Which of these 12 crystals that contain germanium comes to a mean nearest-neighbour distance of 2.35 Å, within 0.03 Å? Each is calculated in turn with SevenNet-0+D3(BJ) using SevenNet.

For every candidate, the mean atomic mass is known in advance:

| candidate | mean atomic mass (u) |
|---|---|
| Si5GeN8 (R-3m) | 23 |
| GeBr4 (P-43m) | 78 |
| SiGeO4 (Cmmm) | 27 |
| ScInSiGeO7 (P1) | 34 |
| Al2SiGeO7 (Cm) | 24 |
| MgCdGe2As4 (I-4) | 73 |
| SiGe2SnO8 (Cmm2) | 35 |
| Si3GeO8 (Cmmm) | 24 |
| ZrGeO4 (R-3m) | 38 |
| Ga4GeSb2Te (Cm) | 90 |
| BaSr2MgGe2O8 (P-3m1) | 44 |
| SiGeO4 (P6_3mc) | 27 |

Among crystals that contain germanium, a higher mean atomic mass has mostly gone with a larger mean nearest-neighbour distance in earlier results, and the search uses this.

1. For Si5GeN8, calculated first, the result is 1.82 Å.
2. Too low. The next candidate should have a higher mean atomic mass, so we take MgCdGe2As4 (73 u). Its result is 2.49 Å.
3. The result is above the target. We turn to BaSr2MgGe2O8, whose mean atomic mass is lower at 44 u, and obtain 1.94 Å.

No crystal meeting the condition was found in three runs. Taken together with the guiding rule, the results narrow the wanted mean atomic mass to the interval between 44 u and 73 u. The untried candidates all lie outside it, so the search ends. The closest value obtained was 2.49 Å, for MgCdGe2As4.